**Searching crystals of space group Pmm2 that contain oxygen for a wanted band gap**

Out of 12 crystals of space group Pmm2 that contain oxygen, which one has a band gap of 1.65 eV (within 0.09 eV)? To find out, we calculated the band gap for the candidates one after the other, using rev-vdW-DF2 in VASP 6.6.1. Here are the formation energies of all the candidates, as found in earlier calculations.

```
candidate	formation energy (eV/atom)
Ni2SBr2O	-0.5386
TiNiBr2O2	-1.7444
WTe3O12	-1.0312
FeSbSO2	-0.7138
ZrMnBr2O2	-2.1662
Ga2TeI2O	-0.6472
LaTaPb2O6	-2.4160
ScTaPb2O6	-2.5558
Ni2SCl2O	-0.6108
CrAlCl2O2	-2.1438
Co2SeI2O	-0.4419
NbInPb2O6	-1.9679
```

Earlier results for crystals of space group Pmm2 that contain oxygen show that those with a higher formation energy mostly have a smaller band gap. We used this to guide which candidate to try.

1. First we calculated Ni2SBr2O: 0.00 eV.
2. That falls short of the target. Moving to a lower formation energy, we tried NbInPb2O6 at −1.9679 eV/atom, which gives 2.34 eV.
3. Following a straight line through the last two points, the target should be at a formation energy of roughly −1.5464 eV/atom. TiNiBr2O2 (−1.7444 eV/atom) is the closest remaining candidate, and it gives 0.16 eV.

That is where we had to stop. Our results and the search rule point to a formation energy somewhere between −1.9679 eV/atom and −1.7444 eV/atom, and none of the candidates left on the list sits in that range. NbInPb2O6 came closest, with 2.34 eV.